Target density of AlGaIn2As4 (Pm) and the corresponding biaxial strain in the (001) plane

A density of 4.955 g/cm³, within 0.010 g/cm³, was sought for AlGaIn2As4 (Pm) by varying the biaxial strain in the (001) plane. All runs were performed with PBE in VASP 6.6.1. Calculations can be performed only at the following settings: -1, 0, +1 and +2 %.

The first run, at 0 %, gave 4.890 g/cm³.

The result up to this point was too low. This, together with the fact that stretching a crystal usually lowers its density, led to -1 % being calculated next, and 4.954 g/cm³ was obtained.

The target of 4.955 g/cm³ was thus met within the tolerance, and no further runs were made.